The target is a minimum optical phonon frequency of 798.65 cm⁻¹ for SiC (zinc blende), within 0.60 cm⁻¹. The setting to vary is the strain along [001] under uniaxial stress. Each run uses LDA in VASP. The choice of setting is limited to -2.4, -1.2, +1.2 and +2.4 %.

First run: +1.2 %. Result: 788.09 cm⁻¹. Too low. One point cannot show the direction. We try −1.2 % and get 797.32 cm⁻¹. This moved toward the target, but not far enough. The next run is at −2.4 %. It gives 798.82 cm⁻¹. This is within the tolerance of the target value. We stop here after three runs. To hit 798.65 cm⁻¹ exactly, interpolation suggests a setting of about −2.26 %.